Setting the density of NiPt3Si3Ge (Pm) by varying the pressure

Our question concerns NiPt3Si3Ge (Pm): which pressure yields a density of 11.84 g/cm³ within 0.04 g/cm³? We proceed by running PBEsol calculations in VASP 6.6.1. Calculations are available only at 0, 4, 8 and 16 GPa, so the answer has to be one of these settings.

At 4 GPa, the starting point, the result is 11.70 g/cm³. At present the result is too low. We know that pressure raises the density, and this points towards 16 GPa. That setting gives 12.32 g/cm³. A straight line through the last two runs reaches the target at about 6.7 GPa. The nearest available setting is 8 GPa, which gives 11.92 g/cm³. No available setting meets the tolerance. The neighbouring settings 4 GPa and 8 GPa bracket 11.84 g/cm³, yet both miss it. 8 GPa comes closest, with 11.92 g/cm³, and linear interpolation puts the target at roughly 6.5 GPa.